# Finding a crystal with a given effective electron mass among crystals of three elements

Calculations with PBEsol+D3(BJ)-ATM, run in the unnamed plane-wave code, are used here to find which of 12 crystals of three elements has an effective electron mass of 0.77 mₑ, within a tolerance of 0.02 mₑ, testing one candidate at a time. The table below gives the minimum direct gap for each candidate, taken from earlier calculations.

| candidate | structure | minimum direct gap (eV) |
|---|---|---|
| Al3AsP2 | P3m1 | 2.40 |
| ZrTiO4 | I-4m2 | 2.56 |
| CuScO2 | R-3m | 2.18 |
| CaMg2Bi2 | P-3m1 | 0.68 |
| YAlO3 | I4/mcm | 3.63 |
| SiCO4 | Cmmm | 2.31 |
| Al2AsP | P3m1 | 1.87 |
| ZrGeO4 | I-4m2 | 3.49 |
| BaTiO3 | Amm2 | 2.23 |
| GaInS2 | P-6m2 | 1.06 |
| YAlO3 | Imma | 4.36 |
| GeSiC2 | P-6m2 | 1.48 |

In earlier results for crystals of three elements, the minimum direct gap and the effective electron mass have mostly risen together, so that a larger minimum direct gap meant a larger effective electron mass. The search follows this trend.

The calculation for Al2AsP, the first candidate, gives 0.35 mₑ.

The result is below the target. Turning to a crystal with a larger minimum direct gap, we pick YAlO3 (Imma) (4.36 eV) and get 0.77 mₑ.

That result lies within the tolerance, which makes this crystal the one being sought. The search ends after two runs.